### Selecting from crystals that contain tantalum by elastic constant C33

Which of 14 crystals that contain tantalum has an elastic constant C33 of 376 GPa, within 20 GPa? We answer this one candidate at a time. Each calculation uses PET-MAD-S 1.6 in UPET. The formation energies below are taken from earlier calculations, one per candidate.

| candidate | structure | formation energy (eV/atom) |
|---|---|---|
| TiTa2Si2 | P4/mbm | −0.7183 |
| Ta6PtRh | P4/mmm | −0.1785 |
| TaMoSi2 | R-3m | 0.1123 |
| TaPd8 | I4/mmm | −0.3442 |
| Ta2GeC | R-3m | −0.4985 |
| TaMo2CN2 | P-6m2 | −0.6811 |
| Ta2Al5Cu | P4/mmm | −0.2594 |
| Ta2GeSnC2 | P3m1 | 0.2962 |
| TaWGe4 | P4/mmm | 0.0109 |
| TaSi8SnC10 | R3m | −0.1022 |
| TaVGe | P3m1 | 0.0722 |
| HfTa2MoC4 | R3m | −0.6468 |
| Ta3NbC4 | I4/mmm | −0.7277 |
| TaWMo3P5 | P3m1 | −0.6907 |

Among crystals that contain tantalum, a higher formation energy mostly goes with a lower elastic constant C33. Earlier results show this. We use it to pick the next candidate. Ta2Al5Cu is calculated first. Its elastic constant C33 is 253 GPa. The value falls short of the target. We pick a lower formation energy. Ta2GeC has −0.4985 eV/atom and yields 253 GPa. The result lies below the target. So we move to a lower formation energy. Ta3NbC4, with −0.7277 eV/atom, gives 603 GPa. Draw a straight line through the last two points. It meets the target near a formation energy of −0.5790 eV/atom. HfTa2MoC4 is closest, at −0.6468 eV/atom, and yields 394 GPa. Target reached: HfTa2MoC4 gives 394 GPa. In total, four runs were made.